**BaSrHf2O6 (Fm-3m): finding the biaxial strain in the (111) plane that gives a chosen mean nearest-neighbour distance**

This section determines the biaxial strain in the (111) plane at which BaSrHf2O6 (Fm-3m) attains a mean nearest-neighbour distance of 2.2532 Å, with a tolerance of 0.0009 Å. All runs use PBE in GPAW. Calculations can be run only at the settings -1, -0.5, 0, +0.5 and +1 %.

The first run, at 0 %, gives 2.2662 Å.

The current value is too high. Since stretching a crystal usually moves its atoms apart, the setting should move accordingly. The next run uses -0.5 %. Its value is 2.2599 Å.

The last two runs define a straight line. It meets the target at roughly -1.03 %, so the next run is at -1 %. The value is 2.2536 Å.

With this result the target is met within the tolerance. In total the search took three runs.